The task is to find the biaxial strain in the (10-10) plane at which GaAlSb2 (P3m1) has a maximum zone-centre phonon frequency without LO shift of 327.74 cm⁻¹, within 0.40 cm⁻¹, using PBEsol in the unnamed plane-wave code. The choice is limited to -1.5, -1, -0.5 and 0 %, since runs are possible only there.

The first result, at -1.5 %, is 333.23 cm⁻¹. At the first setting, which lies at one end of those available, the value is too high. It follows that the next candidate is -0.5 %. This run gives 327.53 cm⁻¹. This is within the tolerance, so the search ends after two runs. By interpolation, the value 327.74 cm⁻¹ itself lies at about -0.537 %.